# Finding the strain along [0001] under uniaxial stress that gives BaPbSO (R3m) a chosen uniaxial stress

Here the task is to find the strain along [0001] under uniaxial stress that brings the uniaxial stress of BaPbSO (R3m) to 0.59 GPa, with a tolerance of 0.10 GPa. The runs are done with RPBE in SIESTA 5.4.2. I can only run the calculation at -2, -1, +1 and +2 %, so I will restrict the search to these settings.

My first calculation is at +2 %. It gives 1.04 GPa. I have a value that is too high. Because more stretching needs more tensile stress, the next setting to try is -1 %, and it yields -0.54 GPa. From a straight line through the two latest points I estimate about +1.1 %. So I run at +1 %, the nearest setting available, and find 0.54 GPa. The result lies within the tolerance of the target, so I am done after three runs.